We want the strain along [100] under uniaxial stress at which KLaSn2O6 (P4/mmm) has a volume per atom of 14.04 Å³. A deviation of up to 0.02 Å³ is acceptable. The calculations use vdW-DF-cx in SIESTA 5.4.2. The calculations are limited to the settings -2.4, -1.2, 0, +1.2 and +2.4 %.

Start with a run at -1.2 %. This gives 13.75 Å³.

Physics helps here: stretching a crystal usually gives it more volume. The current value is too low. So we move to 0 %. Its result is 13.85 Å³.

From the last two points, a straight line predicts the target at roughly +2.3 %. We choose +2.4 %, which is closest. The result is 14.05 Å³.

This lies within the tolerance, so we are done.